For Ba2TiSnO6 (P4mm), the biaxial strain in the (001) plane is varied until the minimum direct gap equals 4.877 eV within 0.010 eV. Each run uses GLLB-SC in GPAW. All calculations start from structures relaxed earlier with PBE. Only the settings -0.5, 0, +0.5 and +1 % are accessible to the calculations.

A first calculation at 0 % gives 4.804 eV. Too low. A second run at +0.5 % is needed to see which way the value moves. It gives 4.722 eV. The last two runs define a straight line that meets the target at about -0.45 %. At -0.5 %, the nearest setting available, the result is 4.884 eV. The result matches 4.877 eV within the tolerance. The search ends here.

Below, the complete sequence of runs is given as a table, from first to last.

```
strain (%)  minimum direct gap (eV)
0                             4.804
0.5                           4.722
-0.5                          4.884
```